### Finding a crystal with a wanted shear modulus among crystals of four elements

The question here is which of 13 crystals of four elements has a shear modulus of 14.1 GPa, within 3.0 GPa. We calculate the shear modulus one candidate at a time, with r2SCAN+rVV10 in the unnamed code.

Here is the mean nearest-neighbour distance for each candidate, as found in earlier calculations.

\begin{tabular}{lrr}
\hline
candidate & structure & mean nearest-neighbour distance (Å) \\
\hline
GeSn2Se2S & P3m1 & 2.7476 \\
PbAs2Te2Se2 & R-3m & 2.8541 \\
YAlInN3 & P3m1 & 2.2362 \\
Bi5SbTe3Se3 & P3m1 & 3.0093 \\
PbSbS2Br & C2/m & 2.7153 \\
Al4TeSe2S & P3m1 & 2.4710 \\
Li2MnCoP2 & P-4m2 & 2.3345 \\
CaZr2PbO6 & Cmmm & 2.1804 \\
LaYGeI2 & P2/m & 3.0600 \\
In2Ag3BiO6 & C2/m & 2.1141 \\
Lu3ScAu4Sn4 & P-43m & 2.8185 \\
AlGaCu2O4 & P-3m1 & 1.8731 \\
CdSn2Se2S & P3m1 & 2.8676 \\
\hline
\end{tabular}

Among crystals of four elements, a larger mean nearest-neighbour distance has mostly gone with a lower shear modulus in earlier results, and the search uses this to choose candidates. First up is GeSn2Se2S. The calculation gives a shear modulus of 22.5 GPa. Above target. Going to a larger mean nearest-neighbour distance, we calculate CdSn2Se2S (2.8676 Å) and get 25.1 GPa. The result for CdSn2Se2S moved away from the target, against the rule of thumb, so mean nearest-neighbour distance is clearly not the only thing that matters. We need to come down, so we try Bi5SbTe3Se3, whose mean nearest-neighbour distance of 3.0093 Å is larger. The calculation gives 20.6 GPa. That is too high, so we move to a crystal with a larger mean nearest-neighbour distance: LaYGeI2, at 3.0600 Å. It gives 15.5 GPa. This crystal meets the target within the tolerance. The search took four runs in total.